This search runs through 12 films that contain gallium to find a surface energy of 1.4 J/m², allowing 0.1 J/m². Calculations with PBE in Quantum ESPRESSO 7.5 are done for one crystal at a time. The mean nearest-neighbour distance of each candidate is known from earlier calculations and is listed below.

```
candidate           crystal structure    film  mean nearest-neighbour distance (Å)
GaP(110)                  zinc blende   7.8 Å                                 2.36
Al2Ga3P5(11-20)                   R3m   3.9 Å                                 2.30
AlGaIn2N4(010)                     Cm   8.4 Å                                 1.95
GaSe(10-10)                 NiAs type  13.3 Å                                 2.71
GaN(110)                  zinc blende   8.0 Å                                 1.92
GaInSe2(110)                   P4/mmm   8.6 Å                                 2.84
GaIn2SbP2(11-20)                 P3m1   6.4 Å                                 2.54
Al2Ga3As3P2(11-20)                R3m   6.0 Å                                 2.42
CaGa2P2(11-20)               P6_3/mmc   7.7 Å                                 2.43
GaInO3(0001)                      R-3  14.3 Å                                 2.01
BaGaCuP2(100)                   I-4m2   4.0 Å                                 2.46
TiGa3(100)                     I4/mmm   5.7 Å                                 2.71
```

In earlier results for films that contain gallium, the mean nearest-neighbour distance and the surface energy mostly move in opposite directions: a larger mean nearest-neighbour distance comes with a lower surface energy. The search uses this.

1. The search starts with GaP(110), which gives 0.7 J/m².
2. A value below the target calls for a smaller mean nearest-neighbour distance. The choice is GaN(110), whose mean nearest-neighbour distance is 1.92 Å, and its result is 1.7 J/m².
3. A straight line through the two most recent points reaches the target at a mean nearest-neighbour distance of roughly 2.05 Å. The nearest candidate left is GaInO3(0001), at 2.01 Å, and its result is 1.0 J/m².
4. A linear estimate places the target at a mean nearest-neighbour distance of about 1.96 Å. Among those not yet calculated, AlGaIn2N4(010) comes closest with 1.95 Å. It yields 1.4 J/m².

This crystal is the one sought, and the search ends.